### Determination of the biaxial strain in the (001) plane that yields a prescribed volume per atom in Sc4InN5 (C2/m)

The aim is a volume per atom of 11.690 Å³ for Sc4InN5 (C2/m), with a tolerance of 0.030 Å³. The required biaxial strain in the (001) plane is located by a series of PBE calculations in VASP 6.6.1. The settings considered here are restricted to -1.6, -0.8, 0, +0.8 and +1.6 %.

A first calculation at 0 % gives 11.839 Å³. It is known that stretching a crystal usually gives it more volume. With the current value too high, the calculation was therefore repeated at −0.8 %, which yielded 11.709 Å³. The target is thus reached within the tolerance, and the search was completed after two runs.